Task: among 11 crystals that contain antimony, find one with an estimated Vickers hardness of 2.9 GPa ± 0.1 GPa. Candidates are calculated one by one with SevenNet-l3i5+D3(BJ) in SevenNet 0.13.0.

For reference, the formation energy of each candidate, known from previous calculations, is tabulated here.

```
candidate,structure,formation energy (eV/atom)
AlIn3Sb4,Cm,-0.046
GaIn5Sb3As3,Cm,-0.114
Al4SbAs2P,Amm2,-0.338
GaIn2Sb3,Cc,-0.055
Al4SbAs3,P3m1,-0.317
AlIn3Sb2P2,R3m,-0.088
Ga2InSb3,P6_3mc,-0.052
In4SbAs2P,Amm2,-0.129
Ga4SbAs2P,Amm2,-0.253
Al2GaIn3Sb6,Cm,-0.049
Al5GaIn2Sb4As4,P1,-0.026
```

In earlier results for crystals that contain antimony, the estimated Vickers hardness is mostly lower where the formation energy is higher. This was taken as a guide for the search among crystals that contain antimony.

1. First run, AlIn3Sb4: estimated Vickers hardness 1.9 GPa.
2. Below target, hence a candidate with a lower formation energy: In4SbAs2P (formation energy -0.129 eV/atom) gives 2.9 GPa.

This result meets the target of 2.9 GPa, so the crystal sought has been found, after two runs.